Question: at which pressure does the lattice parameter c of MnB2 (P6/mmm) reach 2.79 Å, within 0.01 Å? We answer it with calculations using PBEsol in GPAW. The available settings are 0, 5, 10, 15 and 20 GPa. There are no runs at any other setting.

At 0 GPa, the result is 2.89 Å. Current value: too high. The physics says that pressure usually shortens the lattice parameters, so the next setting is 10 GPa, and it yields 2.84 Å. On a straight line through the last two results, the target sits at about 20.0 GPa. At 20 GPa, the nearest setting, we get 2.79 Å. That is within the tolerance, so the search stops here.